Task: among 9 crystals of space group P-6m2 that contain selenium, find one whose elastic constant C33 is 149 GPa, within 4 GPa. Candidates are computed one after another. We use PBE in VASP 6.6.1. Each candidate's formation energy was calculated before. The values are listed here.

```
candidate  formation energy (eV/atom)
Pd2TeSe                         -0.30
Y2Te2Se                         -1.38
La2Se2S                         -1.81
Sr3Se2S                         -2.03
Ni2SeS                          -0.24
Ca3Se2S                         -1.98
Ba3Se2S                         -2.00
TaCdSe2                         -0.58
Ta2SeC                          -0.41
```

We limit the rule to crystals of space group P-6m2 that contain selenium. For these, earlier results show that a higher formation energy mostly means a higher elastic constant C33. The next candidate is chosen accordingly. The search begins with TaCdSe2. It gives 54 GPa. The value is too low. We choose Ni2SeS, whose formation energy is higher, at -0.24 eV/atom. It returns 181 GPa. A straight line through the last two results puts the target at a formation energy of about -0.33 eV/atom. Among those left, Pd2TeSe comes nearest, at -0.30 eV/atom. It gives 151 GPa. This matches the target of 149 GPa. The crystal sought is found after three runs.